### Finding the uniaxial strain along z that gives ZnF2 (rutile) its target pressure

We want the uniaxial strain along z at which the pressure of ZnF2 (rutile) comes to 3.20 GPa, give or take 0.10 GPa. Calculations with PBEsol in the unnamed code should tell us. For this study, runs are limited to -3, -2.4, -1.8 and -1.2 %, with nothing in between.

The first run, at -3 %, gives 4.14 GPa.

So far the result is too high. We know that stretching a crystal lowers the pressure in it, so that points to -1.8 % as the next setting. It gives 2.42 GPa.

From the last two runs, a linear estimate lands at about -2.34 %. The closest setting we can use is -2.4 %. Result: 3.27 GPa.

That result is within the tolerance, which wraps up the search after three runs.